I want to find which of 12 crystals that contain antimony has a longitudinal speed of sound of 5.1 km/s, within 0.1 km/s. I calculate the longitudinal speed of sound one candidate at a time with PET-OMat-S in UPET 0.3.1. The mean atomic mass is already known for every candidate and is listed below.

```
candidate,mean atomic mass (u)
Al2GaSb2As (Pm),73.7
Al2SbAs (Pmc2_1),62.7
Cu2SbBr (R-3m),82.2
LiSbTe2 (Imma),96.0
NbFeSb (half-Heusler),90.2
Ga3InSb2As2 (Amm2),89.7
Al3In3Sb2AsP3 (Pmm2),69.7
In4SbAsP2 (P-42m),89.7
In3Sb2P (Imm2),103.2
Al5GaSb2As4 (Cm),62.3
Ga6Sb3As2P (Pm),80.4
In5SbAs3P (R3m),95.2
```

In earlier results for crystals that contain antimony, the mean atomic mass and the longitudinal speed of sound mostly move in opposite directions, with a higher mean atomic mass usually meaning a lower longitudinal speed of sound. This guides my choice.

My first calculation is for Al3In3Sb2AsP3. The result is 4.6 km/s. The value falls short, so the next candidate is Al5GaSb2As4, with the lower mean atomic mass of 62.3 u. I get 5.1 km/s. This is the crystal I was looking for.